Which pressure gives Co2NiPdPt2 (C2/m) a density of 14.32 g/cm³ within 0.02 g/cm³? Calculations with PBE in VASP answer this. Runs are restricted to 0, 1.5, 3 and 6 GPa, with no intermediate settings possible.

The first run, at 0 GPa, gives 13.93 g/cm³. The search moves to 1.5 GPa, because the value is too low and pressure raises the density. The result there is 14.03 g/cm³.

A straight line through the two latest results crosses the target at roughly 5.9 GPa. With 6 GPa as the nearest available setting, the run gives 14.31 g/cm³. This meets the target within the tolerance, which ends the search.

All runs described above are listed below in the order they were made.

\begin{tabular}{lr}
\hline
pressure (GPa) & density (g/cm³) \\
\hline
0 & 13.93 \\
1.5 & 14.03 \\
6 & 14.31 \\
\hline
\end{tabular}